# Search over biaxial strain in the (110) plane for a wanted volume per atom of Ba2SnPbO6 (Fm-3m)

Calculations with PBEsol in GPAW determine the biaxial strain in the (110) plane that brings the volume per atom of Ba2SnPbO6 (Fm-3m) to 14.984 Å³ within 0.030 Å³. Runs are possible only at -1.6, -0.8, 0, +0.8 and +1.6 %.

Starting at 0 %, the result is 14.819 Å³. The result is too low, and stretching a crystal usually gives it more volume. The search therefore continues with +0.8 %, giving 14.978 Å³. That matches 14.984 Å³ within tolerance, and the search stops here, after two runs.